### A target bulk modulus among crystals of space group P-3m1

The goal is to find, among 9 crystals of space group P-3m1, a crystal with a bulk modulus of 223.8 GPa. A deviation of 8.0 GPa is accepted. The bulk modulus of each candidate is computed separately with PET-OMat-S in UPET. Earlier calculations provide one mean nearest-neighbour distance per candidate. The table lists these values.

```
candidate   mean nearest-neighbour distance (Å)
TiVN2                                     2.092
MnCo2RuSn2                                2.617
Ba2LaAl3O9                                2.110
Sr2MgS3                                   2.860
CoRu4                                     2.597
TiPdTe4                                   2.752
Cu5AuSn6                                  2.646
Zr2HfCN2                                  2.274
CaCdO2                                    2.300
```

For crystals of space group P-3m1, earlier results link the mean nearest-neighbour distance and the bulk modulus. Where the mean nearest-neighbour distance is larger, the bulk modulus is mostly lower. This guides the selection.

We start with TiVN2. The calculation gives 274.9 GPa. The target is lower than this result. A candidate with a larger mean nearest-neighbour distance is therefore chosen. Zr2HfCN2, at 2.274 Å, gives 228.8 GPa. This crystal fulfils the target of 223.8 GPa. The search is complete.